I ran PBE in VASP 6.6.1 to find the biaxial strain in the (001) plane at which Si5GeN8 (I-4) reaches a minimum direct gap of 3.417 eV. The tolerance was 0.020 eV. At the moment the only settings I can compute are -3, -1.5, 0, +1.5 and +3 %.

The first run, at 0 %, gives 3.681 eV. The value is above the target. With a single run the direction is unclear, so I tried +1.5 %. That gives 3.571 eV. A straight line through the last two runs reaches the target at about +3.6 %. The nearest available setting is +3 %, which gives 3.407 eV. That is within the tolerance, so the search stops here.